We want the thickness of a film with (110) faces at which InP (zinc blende) has a band gap of 1.9 eV, within 0.1 eV. To find it, runs are made with PBEsol+D3 in SIESTA 5.4.2. All structures had first been relaxed with PBE, and the calculations were then done on them. Only the settings 4.2, 8.4, 12.6 and 16.9 Å are available for calculation.

The first run, at 16.9 Å, gives 0.9 eV.

With the first run already at an end of the range and its value too low, there was just one direction left to go. Moving that way to 12.6 Å gave 1.1 eV.

We are closer but not yet there. A run further on, at 4.2 Å, yields 1.9 eV.

Since this is close enough to 1.9 eV, the search ends at this point.